# Finding the pressure that gives SnO2 (rutile) a prescribed maximum zone-centre phonon frequency without LO shift

For SnO2 (rutile), the maximum zone-centre phonon frequency without LO shift depends on the pressure. The aim is to find the setting that gives 733.5 cm⁻¹ within a tolerance of 2.0 cm⁻¹, and PET-OMAD-S calculations in UPET are used for this. Calculations can be carried out at the following settings only: 0, 1.5, 3 and 6 GPa.

The search is begun at 0 GPa, where 723.9 cm⁻¹ is found. At the first setting, which lies at one end of those available, the value is too low. It follows that the next candidate is 1.5 GPa. This run gives 734.0 cm⁻¹. The result agrees with the target within the tolerance, so the search is stopped after two runs.